## Tuning the volume per atom of Os2B3C (Pmn2_1) by pressure

I need the pressure at which Os2B3C (Pmn2_1) has a volume per atom of 9.03 Å³, with a tolerance of 0.02 Å³. To find it I ran PBE calculations in VASP at several settings. Only the following settings can be run: 0, 4, 8 and 12 GPa.

Starting point: 0 GPa, with a result of 9.13 Å³.

Status: the value is too high. From physics, pressure lowers the volume per atom. I therefore ran 4 GPa next, which returned 9.02 Å³.

This is close enough to the target of 9.03 Å³, and the search ends after two runs.

Exactly 9.03 Å³ would need about 3.64 GPa, interpolated between the runs.